Exercise: which of 13 crystals that contain magnesium has a maximum zone-centre phonon frequency without LO shift of 328 cm⁻¹, within 20 cm⁻¹? The maximum zone-centre phonon frequency without LO shift is calculated with MACE-MPA-0 in MACE 0.3.16, one candidate at a time. Below, bulk modulus for each candidate, taken from earlier calculations.

| candidate | structure | bulk modulus (GPa) |
|---|---|---|
| Mg2Sb3AsO12 | Cmm2 | 167.28 |
| MgHgTeSe | P3m1 | 37.58 |
| MgAl4HgO8 | F-43m | 169.53 |
| Mg6Te5Se | P3m1 | 38.63 |
| Mg4HfTiO8 | C2/m | 151.28 |
| Mg6CdO7 | R-3m | 146.42 |
| MgZn3TeS3 | P3m1 | 53.90 |
| MgHgGe2As4 | I-4 | 52.30 |
| Mg3HgSeS3 | P3m1 | 51.29 |
| LaMg2Mn | P4/mmm | 32.25 |
| Mg5HgO6 | P4/mmm | 118.67 |
| MgHf2O5 | Cmcm | 133.27 |
| Mg3Zn2CuO6 | Cm | 120.61 |

For crystals that contain magnesium, earlier results show that those with a higher bulk modulus mostly have a higher maximum zone-centre phonon frequency without LO shift, so the choice follows bulk modulus. We start with Mg4HfTiO8: 672 cm⁻¹. Since the value is too high, MgZn3TeS3 follows, its bulk modulus being lower at 53.90 GPa. It yields 333 cm⁻¹. This crystal meets the tolerance and ends the search.